One candidate at a time, PBE+D3(BJ) calculations in VASP 6.6.1 are used to find which of 12 crystals that contain arsenic reaches a bulk modulus of 27.36 GPa, to within 1.00 GPa.

Earlier calculations give the formation energy of all candidates. They are collected in the following table.

| candidate | structure | formation energy (eV/atom) |
|---|---|---|
| As3P | R-3m | 0.0265 |
| Cd2AsCl | P3m1 | -0.3300 |
| AsPSe3 | C2/m | -0.0629 |
| Al3SbAs2 | I-4m2 | -0.2755 |
| SbAsI6 | R3 | -0.5935 |
| PtAsBr | P3m1 | -0.3257 |
| SbAs3P4 | P1 | 0.0848 |
| As2S3 | C2/m | -0.2014 |
| ZnCdAsI | P3m1 | -0.3120 |
| RhAsI | P3m1 | -0.2938 |
| MgZnAsI | P3m1 | -0.5219 |
| Cd2AsI | R3m | -0.2757 |

Earlier results for crystals that contain arsenic show that those with a higher formation energy mostly have a higher bulk modulus. This trend, which holds for crystals that contain arsenic, was used to guide the choice. Starting with As2S3, a bulk modulus of 32.20 GPa is obtained. This is too high, so a crystal with a lower formation energy is taken next: Cd2AsI, with -0.2757 eV/atom. It gives 26.88 GPa. This matches the target within the tolerance, and the search ends with this crystal.